This section traces a search for the biaxial strain in the (001) plane at which the band gap of ZrSnPb2O6 (Pm) equals 2.269 eV, within 0.004 eV, based on LDA calculations performed in CP2K. Structural relaxation had been carried out beforehand with r2SCAN, and these structures were used without change. Calculations are available only at the following settings: -0.75, 0, +0.75 and +1.5 %.

The search opens with a run at +1.5 %, which gives 2.151 eV.

Starting from an end setting, the search obtained a value below the target, so only settings on the opposite side remain under consideration. Of these, 0 % is taken next and gives 2.260 eV.

The change was in the right direction but too small, so we go on to −0.75 % and obtain 2.269 eV.

With the result now inside the tolerance, the search ends. It required three runs in all.

For reference, all of these runs are collected in the following table in the order they were made.

| strain (%) | band gap (eV) |
|---|---|
| 1.5 | 2.151 |
| 0 | 2.260 |
| −0.75 | 2.269 |